Wanted is the pressure at which the lattice parameter b of MgZn2SnO4 (C2/m) comes to 2.9818 Å, give or take 0.0030 Å. The answer comes from calculations with r2SCAN in VASP. Results can be obtained at 0, 4, 8 and 12 GPa only.

At 0 GPa, the first calculation gives 3.0389 Å. So far the value is too high. It is known that pressure usually shortens the lattice parameters. This points to 8 GPa as the next setting. The result is 2.9997 Å. A linear estimate from the last two runs puts the target at about 11.7 GPa. The closest setting on offer is 12 GPa. It gives 2.9835 Å. This is within the tolerance. The search ends.